# Tuning the density of Si3GeSnC3 (C2) by biaxial strain in the (001) plane

For Si3GeSnC3 (C2), the biaxial strain in the (001) plane is sought at which the density equals 4.50 g/cm³ to within 0.01 g/cm³. The runs use PBEsol in GPAW. Calculations can be done at 0, +1.5, +3 and +4.5 % and at no other setting.

The first value, obtained at +1.5 %, is 4.59 g/cm³.

It is known that stretching a crystal usually lowers its density. With the current value too high, the search continues at +3 %, which yields 4.50 g/cm³.

This is within the tolerance, and the search ends.